Which biaxial strain in the (001) plane brings the in-plane stress of In3AuSn (Cm) to -0.8 GPa, give or take 0.1 GPa? The answer comes from PET-MAD-S 1.6 calculations in UPET. Results are available for -2.4, -1.2, +1.2 and +2.4 %, and nowhere in between.

The search opens with a run at -2.4 %, which gives -1.6 GPa.

It is known that more stretching needs more tensile stress. With the current value too low, the next setting is +1.2 %, and it gives 0.7 GPa.

A straight line through the last two runs reaches the target at about -1.1 %. The nearest available setting is -1.2 %, which gives -0.8 GPa.

Since this lies within the tolerance of the target, no further runs are needed.